Our goal is a density of 6.73 g/cm³ for PdAs2 (C2/c), within 0.08 g/cm³, and the setting we can change is the share of As replaced by P. We find it by running PBEsol calculations in SIESTA 5.4.2. Only the following settings are open to us for calculations: 0, 25, 50, 75 and 100 %. Any answer must come from one of these.

As a starting point we choose 25 %, and the calculation gives 6.92 g/cm³.

The result is higher than we want, but one run cannot tell us the direction to take. We therefore make a second run at 75 %, which gives 6.11 g/cm³.

The results at 25 % and 75 % lie on either side of the target. A setting between them, 50 %, is the natural next choice. It gives 6.53 g/cm³.

Here no available setting gives the target. The neighbouring settings 25 % and 50 % give results on either side of 6.73 g/cm³, yet both fall outside the tolerance. The nearest result comes from 25 %, which gives 6.92 g/cm³. If we draw a straight line between the two results, it meets the target at about 37 %.